Our task is to find, among 8 crystals of the NiAs type, a crystal whose minimum optical phonon frequency is 131 cm⁻¹, within 5 cm⁻¹. We use LDA in the unnamed code and calculate one candidate after another.

The table below lists the mean nearest-neighbour distance for each candidate, taken from earlier calculations.

```
candidate	mean nearest-neighbour distance (Å)
NbS	2.4863
NbTe	2.7719
SiGe	2.5840
TiS	2.4282
PdGe	2.5365
GeSn	2.8487
AlN	2.0207
NbSe	2.6024
```

For crystals of the NiAs type, a larger mean nearest-neighbour distance mostly goes with a lower minimum optical phonon frequency, as earlier results show. That helps us decide which candidate to try.

We start with GeSn. Its minimum optical phonon frequency comes out as 73 cm⁻¹.

The value is below the target. We move to a smaller mean nearest-neighbour distance and pick NbSe, with 2.6024 Å, which gives 142 cm⁻¹.

Too high. So we look for a larger mean nearest-neighbour distance and choose NbTe, at 2.7719 Å. Its result is 132 cm⁻¹.

That is the crystal we wanted. The search ends here.